## Selecting from arsenic-doped crystals by change in volume per atom

The search covers 11 arsenic-doped crystals, with a change in volume per atom of 0.827 %, within 0.200 %, as the aim. One candidate at a time is calculated with MACE-MPA-0+D3(BJ) in MACE 0.3.16. The table below lists the distance to the site's neighbours of every candidate, taken from earlier calculations.

```
candidate   crystal structure                      defect  mean distance to neighbours (Å)
Ga2SeS                   P3m1  As-doped, cell of 48 atoms                           2.4295
ZnO               zinc blende  As-doped, cell of 32 atoms                           2.3079
SnS2                 I4_1/amd  As-doped, cell of 24 atoms                           2.6536
MoSe2                P6_3/mmc  As-doped, cell of 24 atoms                           2.5464
MgO                 rock salt  As-doped, cell of 54 atoms                           2.2033
CdCu2GeSe4              I-42m  As-doped, cell of 32 atoms                           2.4128
Cd3TeSeS                   Cm  As-doped, cell of 24 atoms                           2.5709
Mg2GaCuSe4              I-42m  As-doped, cell of 40 atoms                           2.4388
Si4SnC5                   R3m  As-doped, cell of 30 atoms                           2.2622
BiSb3Te5S                 R3m  As-doped, cell of 40 atoms                           2.7699
ZnS                       R3m  As-doped, cell of 24 atoms                           2.3601
```

Among arsenic-doped crystals, a larger distance to the site's neighbours has mostly come with a smaller change in volume per atom in earlier results, which guides the selection.

Starting with As-doped CdCu2GeSe4, the result is −0.270 %. Since the result is too low, As-doped ZnO is taken next, with its smaller distance to the site's neighbours of 2.3079 Å. It gives 3.466 %. A linear estimate from the last two results places the target near a distance to the site's neighbours of 2.3820 Å. The closest remaining candidate is As-doped ZnS (2.3601 Å), which gives 1.090 %. The search ends here. Its guiding rule and the values found so far require a distance to the site's neighbours between 2.3601 Å and 2.4128 Å, a range that none of the untried candidates occupies. The closest value, 1.090 %, was found for As-doped ZnS.